Using PBEsol in GPAW 26.7.0, I searched 10 crystals that contain iridium for a density of 17.36 g/cm³, within 0.40 g/cm³, one calculation at a time.

I started from the known mean atomic mass of each candidate:

| candidate | structure | mean atomic mass (u) |
|---|---|---|
| TiCoNiIr | Pmmm | 89.43 |
| AlCoCuIr | P3m1 | 85.42 |
| TaCoNiIr | Pmmm | 122.70 |
| TaNbIr2 | P4/mmm | 164.57 |
| Al4Pt3Ir | Pm | 110.67 |
| PtIr | Cmmm | 193.65 |
| Ir3Mo | P6_3/mmc | 168.15 |
| Al2CoIr | P4/mmm | 76.28 |
| FeIr2Sn3 | Cmmm | 132.74 |
| ZrHf2IrSi4 | Pm | 94.10 |

Earlier results for crystals that contain iridium show that those with a higher mean atomic mass mostly have a higher density, and I used this to guide my choice. I began with FeIr2Sn3 and got 11.71 g/cm³. Since the value is too low, I chose PtIr, with a mean atomic mass of 193.65 u, which is higher. The result is 21.70 g/cm³. A linear estimate points to a mean atomic mass of roughly 167.19 u. Among the remaining crystals, Ir3Mo is closest at 168.15 u, and its result is 19.68 g/cm³. The value is too high, so the next candidate has a lower mean atomic mass: TaNbIr2, at 164.57 u, giving 17.55 g/cm³. With this, the search is over: this crystal is the one I was after.